We have 15 crystals that contain silicon and want one whose minimum direct gap is 2.94 eV, give or take 0.10 eV. We calculate the minimum direct gap for one candidate after another with revPBE in FLEUR. We don't relax the structures in these runs. That step uses PBEsol, a different method, and happens first. For each candidate, the mean atomic mass is already known. Here it is:

```
candidate           mean atomic mass (u)
OsSi (P2_13)                       109.2
Si3GeO8 (R-3)                       23.7
ZrSiC2 (P6_3mc)                     35.8
SiGe (wurtzite)                     50.4
ZnSiN2 (P3m1)                       30.4
SiGeO4 (Cmmm)                       27.5
HfSiSn2O8 (Cmmm)                    47.7
Si4SnC5 (P3m1)                      29.1
SiGeO4 (P2_1/c)                     27.5
SiGe (Cm)                           50.4
SrAlSiH (P3m1)                      35.9
SiGe (zinc blende)                  50.4
Si3N4 (P6_3/m)                      20.0
RuSi (P2_13)                        64.6
Si3N4 (Fd-3m)                       20.0
```

If we look at earlier results for crystals that contain silicon, a higher mean atomic mass mostly comes with a smaller minimum direct gap. We choose the next candidate with that in mind. The first candidate is Si3N4 (Fd-3m), which gives 3.49 eV. That is too high, so we pick a crystal with a higher mean atomic mass: Si4SnC5, at 29.1 u, which gives 2.56 eV. If we draw a straight line through the last two points, the target sits near a mean atomic mass of 25.4 u. The closest remaining candidate is Si3GeO8, at 23.7 u, and it gives 2.95 eV. So this is the crystal we are looking for, and we stop after three runs.